Below, 12 crystals that contain cadmium are examined one at a time until one has a mean nearest-neighbour distance within 0.050 Å of 2.136 Å. Each mean nearest-neighbour distance is calculated with r2SCAN+rVV10 in the unnamed plane-wave code. For all candidates the mean atomic mass is already known. It is listed here.

```
candidate   structure  mean atomic mass (u)
Be3CdO4         I-42m                    25
CdO          P4_2/mnm                    64
CdSb4Te7        P-3m1                   124
Cd2SeS         P4/mmm                    84
CaCdSi2O6        C2/c                    30
CdRe3Ge2       P6/mmm                   136
MgZnCd2O4        Amm2                    47
Mg4Zn2CdO7       C2/m                    32
Mg2CdS3            Cc                    43
Ba4CdHgSn2       R-3m                   137
MgCdTe2           R3m                    98
MgZn2CdO4        Amm2                    41
```

Earlier results for crystals that contain cadmium show that those with a higher mean atomic mass mostly have a larger mean nearest-neighbour distance. This guides the choice of the next candidate. We start with CdRe3Ge2. Its mean nearest-neighbour distance is 2.618 Å. The value is too high, which points to a lower mean atomic mass. The next choice, MgCdTe2 at 98 u, yields 2.797 Å. This did not go as the rule of thumb suggested: MgCdTe2 is further from the target. The mean atomic mass is only part of the picture, so we continue. Since the result exceeds the target, the next choice is MgZnCd2O4, whose mean atomic mass of 47 u is lower. It yields 2.009 Å. From a linear estimate based on the last two results, the target should lie at a mean atomic mass of roughly 55 u. We take CdO, whose mean atomic mass of 64 u is nearest, and get 2.152 Å. That matches the target of 2.136 Å, so this crystal is the one sought.